This page records a search for the thickness of a film with (110) faces at which the ionisation energy of CdTe (zinc blende) comes to 5.221 eV, with a tolerance of 0.006 eV. All runs use PBEsol in Quantum ESPRESSO. Any answer must be taken from the settings that can actually be run, which are 4.6, 9.2, 13.8 and 18.4 Å.

A first calculation at 9.2 Å yields 5.258 eV. That is too high, and a single run does not show which way to go, so a second run is made at 4.6 Å. It gives 5.348 eV. Since the last step took the result further from the target, we go the other way to 13.8 Å. The result is 5.224 eV. The result lies within the tolerance, which ends the search after three runs.